This entry searches 13 crystals that contain antimony for a longitudinal speed of sound of 7.04 km/s, within 0.10 km/s. Each candidate is calculated in turn with PBEsol in VASP 6.6.1. The mean atomic mass is available for all candidates before the search. The list follows.

| candidate | structure | mean atomic mass (u) |
|---|---|---|
| Mg4Ag4SbAs3 | P-43m | 72.9 |
| AuPdSnSb | P3m1 | 136.0 |
| B4Sb2AsP | I-42m | 49.1 |
| Al2Ga2SbAs3 | Cmm2 | 67.5 |
| B6Sb5P | P31m | 58.7 |
| Ga3SbAs2 | Imm2 | 80.1 |
| B3SbAsP | Cm | 43.3 |
| Na2Sb2Te3Se | Pm | 93.9 |
| Al3BSb2As2 | Amm2 | 60.6 |
| Ga3InSb4 | P-4m2 | 101.4 |
| In4Sb2AsP | R3m | 101.1 |
| VOsSb | half-Heusler | 121.0 |
| YSc3Sb4 | Pm-3m | 88.9 |

For crystals that contain antimony, the longitudinal speed of sound mostly falls as the mean atomic mass rises. Earlier results show this. The choice of the next candidate follows it.

The search starts with B6Sb5P. The result is 6.45 km/s.

The value falls short. Moving to a lower mean atomic mass, the next candidate is B4Sb2AsP (49.1 u). It gives 7.05 km/s.

The search ends with this crystal, after two runs. Its result is within the tolerance.